## Search over share of Ta replaced by Nb for a given density in Ta2O5 (Pbam)

This section looks for the share of Ta replaced by Nb at which the density of Ta2O5 (Pbam) is 4.142 g/cm³, within 0.100 g/cm³. All runs use PBE in the unnamed code. Calculations can be carried out only at the following settings: 0, 25, 50, 75 and 100 %.

A first run at 0 % yields 5.832 g/cm³. With the first run at the end of the available range and its result too high, all remaining candidates lie on one side. 25 % is tried next and gives 5.261 g/cm³. Drawing a straight line through the last two results points to about 74 %. At 75 %, the nearest setting available, the result is 4.111 g/cm³. With 4.111 g/cm³, the run at 75 % meets the target. In total, three runs were made.